Question: at which biaxial strain in the (0001) plane does the elastic constant C12 of Si3Ge (P3m1) reach 55.48 GPa, within 0.90 GPa? Answered by calculations with PBEsol in Quantum ESPRESSO 7.5. The calculations can be done at -3, -2, -1 and 0 % and at no other settings.

Run 1, at 0 %, gives 49.33 GPa. The starting setting was the end of the available range, and its value was too low. The search can move in one direction only. Next: −1 %, giving 55.74 GPa. That meets the target 55.48 GPa within tolerance. Search stopped after two runs. By interpolation between the runs, the exact value 55.48 GPa corresponds to about −0.96 %.